The question was at which biaxial strain in the (100) plane the band gap of SiGe2SnO8 (Imm2) reached 1.842 eV, within 0.040 eV. It was answered with PW91 calculations in SIESTA. The geometries used here came from an earlier relaxation with PBEsol. Runs were available for -1.5, 0, +1.5 and +3 %, and only for these.

The run at 0 % came first and yielded 1.564 eV. The first value fell short of the target, and a second run at +1.5 % was needed to find the direction. It gave 1.287 eV. Taking a straight line through the previous two runs, the target lay at about −1.5 %. −1.5 % was the nearest setting available and gave 1.837 eV. With this the target of 1.842 eV was met within the tolerance, and the search stopped.